The formation energy of crystals that contain tungsten and the choice of a candidate

Among 12 crystals that contain tungsten, one with a formation energy of -0.218 eV/atom to within 0.030 eV/atom is sought. Each candidate in turn is calculated with PBE+D3(BJ) in VASP.

The mean nearest-neighbour distance of every candidate is known from previous calculations and is collected in the following table.

```
candidate  structure  mean nearest-neighbour distance (Å)
ReWMo2S8        P3m1                               2.4002
W3MoS8          Imm2                               2.4044
Ta3WS8          Imm2                               2.4436
ReW2MoS8       P-6m2                               2.4026
HfW3Se4S4      P-6m2                               2.5050
ReWSnSe6          Cm                               2.5781
W2TeS3         P-6m2                               2.4915
W2TeSe3       Pmn2_1                               2.5676
TaWMo2Se8      P-6m2                               2.5466
HfWSe2S2          Pm                               2.4937
ReWTeSe3        Imm2                               2.5558
W4Se3S5         P3m1                               2.4513
```

The choice of candidates rests on earlier results for crystals that contain tungsten: in these, a larger mean nearest-neighbour distance usually comes with a higher formation energy.

1. The first candidate is HfWSe2S2, whose formation energy comes out as -0.923 eV/atom.
2. The result is too low. The next candidate therefore has a larger mean nearest-neighbour distance: W2TeSe3, at 2.5676 Å, which gives -0.418 eV/atom.
3. Since the value is too low, ReWSnSe6 is chosen next for its larger mean nearest-neighbour distance of 2.5781 Å. It yields -0.206 eV/atom.

This crystal is therefore the one sought, and the search ends.